The aim is to find the biaxial strain in the (001) plane at which Al3Ni (Pmmm) has a volume per atom of 13.927 Å³ (within 0.008 Å³), using PBEsol calculations carried out with VASP. Runs are restricted to -1.6, -0.8, 0, +0.8 and +1.6 %.

The search begins at 0 %, where the result is 13.857 Å³. Because stretching a crystal usually gives it more volume, a result that is too low points to +0.8 % as the next setting. That run gives 13.882 Å³. Joining the last two runs by a straight line gives an estimate of about +2.24 %, and the closest setting that can be used, +1.6 %, gives 13.925 Å³. This lies within the tolerance, so the search ends here.